Target: a density of 6.72 g/cm³ for ZnCdSn2O6 (R3), within 0.01 g/cm³. Setting varied: biaxial strain in the (10-10) plane. Method: PBEsol in VASP. Values are available at 0, +1, +2 and +3 %. Other settings have no entries.

The first run, at 0 %, gives 6.96 g/cm³.

Because stretching a crystal usually lowers its density, a value that is too high calls for a move to +2 %. The run with +2 % gives 6.80 g/cm³.

The last two runs give a linear estimate of about +3.0 %. The next run is at +3 %, the nearest available setting. It gives 6.72 g/cm³.

The target is met within the tolerance. The search ends after three runs.